## Finding the thickness of a film with (010) faces that gives GaIn2 (Fmmm) the wanted work function

The aim here is to find the thickness of a film with (010) faces at which GaIn2 (Fmmm) has a work function of 3.79 eV, within 0.01 eV. The calculations use PW91 in SIESTA. These calculations start from structures that were relaxed with PBEsol beforehand. Runs exist for 4.8, 7.2, 9.5 and 11.9 Å and for no other settings.

At 7.2 Å, the first result is 3.89 eV. The target is lower than that, but one point isn't enough to know which way to go. A run at 11.9 Å gives 3.77 eV. With the target between the values at 7.2 Å and 11.9 Å, the next run goes to 9.5 Å and comes out at 3.79 eV. That result is within the tolerance, which ends the search.